Question: at which share of Sc replaced by Al does the longitudinal speed of sound of ScN (rock salt) reach 10.47 km/s, within 0.10 km/s? The answer is obtained from LDA calculations in VASP. Calculations are available only at 0, 50, 75 and 100 %.

An initial calculation at 75 % gives 11.22 km/s.
Too high, and with a single point the direction is undetermined. A second run at 100 % yields 11.92 km/s.
The straight line through the previous two results meets the target at roughly 48 %, so the next run is at 50 %, the closest setting available. It gives 10.72 km/s.
The target has not yet been reached in this direction. At 0 %, further on, the value is 10.16 km/s.
The target 10.47 km/s lies between the results for 0 % and 50 %, which are adjacent settings. Neither is within the tolerance. Of the two, 50 % is closer (10.72 km/s). A straight line between them gives about 28 % for the target.